**Finding the shear strain between [100] and [010] that gives GaAlSb2 (Cm) the wanted Fermi velocity**

Which shear strain between [100] and [010] gives GaAlSb2 (Cm) a Fermi velocity of 9.184 ×10⁵ m/s, within 0.005 ×10⁵ m/s? Calculations with PBE in VASP 6.6.1 settle this. We pick the answer from 0, +1.12, +2.25 and +3.38 %, because those are the only settings we can run.

Starting at 0 %, we obtain 9.234 ×10⁵ m/s.

Our first run sits at an extreme setting, and its value comes out too high. Only settings on one side remain, so we try +2.25 % next, which gives 9.185 ×10⁵ m/s.

This meets the target of 9.184 ×10⁵ m/s within the tolerance, which ends the search after two runs.